For BaF2 (Pnma), we search for the pressure that gives a density of 6.00 g/cm³ within 0.05 g/cm³. The calculations use PBEsol in the unnamed plane-wave code. Only the settings -2, -1, 0, 0.3, 0.7, 1.5, 3, 5, 7.5 and 10 GPa are open to calculation.

At 0 GPa, the first run yields 5.56 g/cm³.
So far the result is too low, and pressure raises the density. The search therefore continues with 5 GPa and obtains 5.97 g/cm³.
The result meets the target within the tolerance, and the search stops after two runs.